For Si2Ge2Sn (R3m), which pressure brings the mean nearest-neighbour distance to 2.453 Å, within 0.002 Å? We calculate it with PET-OMat-S, using UPET 0.3.1. The settings we can actually compute are 0, 1, 2 and 4 GPa, and no others.

Run one, at 0 GPa: 2.467 Å. So far the result is too high. The physics helps here: pressure usually brings the atoms closer together. Following that, we run 1 GPa and obtain 2.454 Å. That lands within the tolerance around the target 2.453 Å, and we stop.